## Selecting from crystals that contain gallium by their band gaps

Which of 10 crystals that contain gallium has a band gap of 1.80 eV, within 0.10 eV? To find out, the band gap is calculated with r2SCAN in the unnamed code for one candidate at a time.

For every candidate the mean nearest-neighbour distance is already known from earlier calculations. The table below collects these values.

| candidate | mean nearest-neighbour distance (Å) |
|---|---|
| TaGaO4 (I-4m2) | 1.9655 |
| GaIn4Sb3As2 (I-4m2) | 2.7039 |
| Sr2CaGa3Ge3H3 (R3) | 2.0972 |
| AlGaBN3 (Pm) | 1.7213 |
| Sc6Ga2O (Fm-3m) | 2.3772 |
| GaFeO3 (R32) | 1.9273 |
| Al2Ga3Sb5 (Imm2) | 2.6588 |
| Ga2InBi3N6 (P3m1) | 2.1202 |
| MgGaInO4 (Imma) | 2.0212 |
| ScGaO3 (I4/mcm) | 2.0440 |

For crystals that contain gallium, earlier results link a larger mean nearest-neighbour distance to a smaller band gap in most cases. The choice of the next candidate follows this rule.

The search starts with Ga2InBi3N6. Its band gap is 0.00 eV. Below the target as it is, this result calls for a crystal with a smaller mean nearest-neighbour distance. The choice falls on AlGaBN3, with 1.7213 Å, which gives 3.22 eV. The linear estimate from the last two results is a mean nearest-neighbour distance of about 1.8972 Å. Closest to this among those left is GaFeO3 at 1.9273 Å, giving 1.78 eV. That matches the target of 1.80 eV within the tolerance, so this is the crystal that was looked for.